Fe2CoPd5 (P4/mmm): setting the strain normal to the plane by biaxial strain in the (100) plane

The question is which biaxial strain in the (100) plane brings the strain normal to the plane of Fe2CoPd5 (P4/mmm) to −1.0 %, within 0.1 %. Calculations with PET-OMat-S in UPET answer it. Runs are possible only at -1.5, -0.75, +0.75 and +1.5 %.

At −1.5 %, the first result is 1.1 %. The value so far is too high. It is known that a crystal that is stretched in a plane usually gets thinner across it. This points to −0.75 %. The run there gave 0.5 %. The direction was right, the step too short. So the search continues to +0.75 %. The result is −0.5 %. The linear estimate from the last two runs is about +1.50 %. The closest setting on offer is +1.5 %. The result is −1.0 %. This meets the target of −1.0 % within the tolerance. The search stops after four runs.